# Finding the strain along [001] under uniaxial stress that gives ZrTiSi2 (Pmn2_1) the wanted mean nearest-neighbour distance

I searched for the strain along [001] under uniaxial stress that gave ZrTiSi2 (Pmn2_1) a mean nearest-neighbour distance of 2.521 Å within 0.001 Å, calculating each setting with PBEsol in GPAW. The calculations could only be run at -3, -2, -1 and 0 %.

The starting point was -3 %, and the run there gave 2.508 Å. The result so far was too low, and stretching a crystal usually moves its atoms apart. That pointed to -2 % as the next setting, which gave 2.516 Å. Drawing a straight line through the last two results put the target at roughly -1.4 %, so I ran the closest available setting, -1 %. It gave 2.521 Å. That was within the tolerance of the target, so the search stopped there.